**Thickness of a film with (001) faces as a means of setting the density of states at the Fermi level of BaSi (Cmcm)**

For BaSi (Cmcm), we seek the thickness of a film with (001) faces that brings the density of states at the Fermi level to 0.32 states/eV per atom, allowing a deviation of 0.04 states/eV per atom. The values come from VASP 6.6.1 calculations with PBE. The structures used here are those obtained from a preceding relaxation with PBEsol. Calculations are available at 4.1, 10.2, 16.4 and 22.5 Å and at no other settings.

A first calculation is made at 4.1 Å and returns 1.04 states/eV per atom. Too high a value from the first run, made at the end of the available range, leaves only one direction open. The next run therefore uses 10.2 Å and gives 0.66 states/eV per atom. Moving the same way as before, but further, the next run at 16.4 Å gives 0.38 states/eV per atom. That step was in the right direction, though too short. Going on to 22.5 Å gives 0.29 states/eV per atom. Thus 22.5 Å is the setting sought, with a value of 0.29 states/eV per atom, found after four runs.